# Picking one of the crystals that contain germanium by its minimum direct gap

Among 10 crystals that contain germanium, which one comes to a minimum direct gap of 3.691 eV, within 0.100 eV? To find out, LDA calculations are run in SIESTA, one crystal at a time. Before these calculations, the structures had been relaxed with r2SCAN+rVV10.

Each candidate's mean atomic mass is known beforehand:

```
candidate          mean atomic mass (u)
Y2Ge2Te5 (P-3m1)                 106.79
Sc2Ge2Te5 (P-3m1)                 97.02
GeC (P6_3/mmc)                    42.32
Sr2GeSnF8 (P4mm)                  43.21
GeSnPb2F8 (P4mm)                  63.14
GeSb2Te3Se (Pm)                  111.13
Ca2GeSnF8 (P4mm)                  35.29
GeSe (Pnma)                       75.80
GePb5O8 (P-1)                     88.33
Ge2Sb2Se5 (P-3m1)                 87.07
```

Among crystals that contain germanium, a higher mean atomic mass has mostly gone with a smaller minimum direct gap in earlier results. The search uses this to pick candidates.

The first candidate is GeSe, with a minimum direct gap of 0.812 eV. The result is too low. We move to a crystal with a lower mean atomic mass, Ca2GeSnF8 (35.29 u), which gives 3.722 eV. This crystal is the one that was looked for, so the search stops here.